Thickness of a film with (001) faces needed for a target work function of TaC (rock salt)

Aim: find the thickness of a film with (001) faces at which the work function of TaC (rock salt) reaches 3.624 eV, within 0.020 eV. Calculations with rev-vdW-DF2 in VASP 6.6.1 answer this. The crystal structures were relaxed beforehand with r2SCAN, a different method. The choice of setting is limited to 4.4, 6.7, 8.9 and 11.1 Å.

At 8.9 Å, the first run gives 3.843 eV. Too high. With one run, the way to go is unclear. The second run, at 11.1 Å, gives 3.938 eV.

This moved away from the target. Going the other way, to 6.7 Å, gives 3.817 eV. The value moved toward the target but did not reach it. So the run at 4.4 Å goes further. It gives 3.632 eV. This matches 3.624 eV within the tolerance. The search stops after four runs.